# Adjusting strain along [100] under uniaxial stress to reach a target volume per atom in Ba2TiSnO6 (P4/mmm)

This entry records a search for the strain along [100] under uniaxial stress at which Ba2TiSnO6 (P4/mmm) has a volume per atom of 14.14 Å³, to within 0.01 Å³. All runs use PBE in CP2K. Only the settings -0.5, 0, +0.5 and +1 % were available for the calculations.

The first run, at 0 %, gave 14.10 Å³.

Since the value so far is too low and stretching a crystal usually gives it more volume, the search continued with +1 %. This run gave 14.17 Å³.

According to a linear estimate based on the last two runs, the target lies at about +0.57 %. The nearest possible setting is +0.5 %, and it gave 14.13 Å³.

This result falls within the accepted tolerance around the target of 14.14 Å³. No further setting was tested.